### Screening crystals of space group Cc for a wanted band gap

Among 12 crystals of space group Cc, one with a band gap of 1.3 eV (tolerance 0.1 eV) is sought. Each candidate is calculated in turn with PBE in VASP. Each candidate's mean atomic mass is known beforehand and given below.

```
candidate   mean atomic mass (u)
InSbTe3                   123.88
GaSbTe3                   114.86
ZrTi3Si4                   43.40
Cd3TeSeS                   95.98
Cu2SnO3                    48.97
ScIn2N3                    52.77
Au2BiSbTe4                154.38
ZnSnAsP                    72.50
YNbZn2O6                   40.86
ScAlO3                     23.99
NbSnBi                    140.20
ZrSi2N4                    29.06
```

In earlier results for crystals of space group Cc, mean atomic masses and band gaps mostly move in opposite directions, a higher mean atomic mass going with a smaller band gap. This guides the choice.

For NbSnBi, tried first, the band gap comes out at 0.0 eV. The result is too low. Cd3TeSeS, with the lower mean atomic mass of 95.98 u, follows and gives 0.5 eV. The last two results, joined by a straight line, point to a mean atomic mass near 25.23 u. ScAlO3, at 23.99 u, comes nearest and gives 4.2 eV. Linear estimate from the last two results: mean atomic mass about 80.41 u. Closest remaining: ZnSnAsP at 72.50 u, result 0.2 eV. A linear estimate places the target near a mean atomic mass of 59.16 u. Of the remaining candidates, ScIn2N3 (52.77 u) is closest and yields 1.3 eV. So this crystal is the one sought.